We have 13 crystals of space group P-4m2 that contain molybdenum to choose from. We want one with a maximum atomic spin moment of 0.9 μB, give or take 0.1 μB. Each candidate is calculated in turn with PBE in VASP.

The table below lists the mean nearest-neighbour distance for every candidate, taken from earlier calculations.

| candidate | mean nearest-neighbour distance (Å) |
|---|---|
| FeCo3Pt3Mo | 2.623 |
| La2FeMoPb2 | 2.955 |
| HfMoSe4 | 2.683 |
| La2FeMoSn2 | 2.903 |
| Co4Ni3Mo | 2.496 |
| Ta2MoSiO8 | 1.979 |
| Co3Pt3Mo2 | 2.649 |
| TiNb2Co8Mo | 2.483 |
| La2FeMoGe2 | 2.755 |
| Zr2HfMoO8 | 2.094 |
| Nb2Co8CuMo | 2.469 |
| Ca2FeMoBi4 | 3.013 |
| La2FeMoSi2 | 2.699 |

Among crystals of space group P-4m2 that contain molybdenum, a larger mean nearest-neighbour distance mostly goes with a larger maximum atomic spin moment, according to earlier results. That helps us pick the next candidate. First candidate: La2FeMoSn2. Its maximum atomic spin moment is 2.2 μB. This is too high, so we go to a crystal with a smaller mean nearest-neighbour distance. That is Nb2Co8CuMo, with 2.469 Å. Its result is 0.9 μB. This is the crystal we were looking for.